**On the thickness of a film with (10-10) faces required for a chosen ionisation energy in BeO (wurtzite)**

For BeO (wurtzite), we seek the thickness of a film with (10-10) faces that yields an ionisation energy of 8.255 eV to within 0.010 eV, by means of HSE06@PBE calculations in GPAW. The calculations employ structures relaxed in advance with PBEsol. Runs are available exclusively at 4.7, 9.3, 14 and 18.7 Å, and no intermediate settings were examined.

A first run is performed at 14 Å and gives 8.420 eV. The value so far is above the target. To establish the direction of change, a second run is made at 9.3 Å, returning 8.405 eV. The last step went the right way but stopped short of the target, so 4.7 Å is tried next, returning 8.248 eV. As this matches 8.255 eV within the tolerance, the procedure is complete after three runs.